# Search over biaxial strain in the (010) plane for a target mean nearest-neighbour distance of FeNi6Pt (Pmm2)

Using VASP 6.6.1 with PBEsol, we change the biaxial strain in the (010) plane for FeNi6Pt (Pmm2) until its mean nearest-neighbour distance lies within 0.0008 Å of 2.4558 Å. You can run the calculation at -1, 0, +1 and +2 %, but at no other setting.

The first run, at +1 %, gives 2.4679 Å.

That is too high, and one run does not show which way to go, so a second run follows at -1 %: 2.4710 Å.

The result moved in the wrong direction. Going to the other side, at +2 %, gives 2.4556 Å.

That meets the target 2.4558 Å within the tolerance. Search complete after three runs.

By interpolation, the setting for exactly 2.4558 Å is about +1.98 %.